The aim is a lattice parameter a of 3.901 Å for Bi2SeO2 (I4/mmm), within 0.001 Å, and the share of Se replaced by Te needed for it is determined by calculation (r2SCAN+D3(BJ)+SOC, the unnamed code). Only the settings 0, 7.69, 12.5 and 20 % are available for the runs.

A first run was made at 7.69 %, giving 3.888 Å. As the value is too low and the direction could not yet be judged, a second run was carried out at 0 %. A value of 3.879 Å was obtained. According to a straight line through the last two points, the target lies at about 18.8 %. A run at the nearest setting, 20 %, yielded 3.901 Å. As the target is reached within the tolerance, the search is stopped. Three runs were made in all.